Question: at which strain along [0001] under uniaxial stress does the band gap of ZnS (wurtzite) reach 2.31 eV, within 0.01 eV? Calculations with LDA+U in Elk 10.4.9 are used to find out. Geometries come from an earlier relaxation with PBEsol. Calculations are limited to 0, +0.75, +1.5 and +2.25 %.

The first setting tried is 0 %, which gives 2.41 eV. First run used the outermost setting, and the value was too high. That leaves settings on one side only. Next: +1.5 %, which gives 2.31 eV. Target reached, and the search ends after two runs.